### Finding the biaxial strain in the (100) plane that gives Co2NiRuSi8 (C2/m) its target in-plane stress

The question for Co2NiRuSi8 (C2/m) is at which biaxial strain in the (100) plane its in-plane stress reaches 1.856 GPa, within 0.300 GPa. We answer it with PET-OMat-S calculations in UPET. The settings available for runs are -2, -1, +1 and +2 %, and only those.

The first run, at -1 %, gives -1.241 GPa. So far the result is too low. We know that more stretching needs more tensile stress, so that points to +2 % as the next setting. It gives 4.462 GPa.

From the last two runs, a linear estimate lands at about +0.6 %. The closest setting we can use is +1 %. Result: 2.052 GPa. Good enough: it is inside the tolerance band around 1.856 GPa, so no further runs are needed.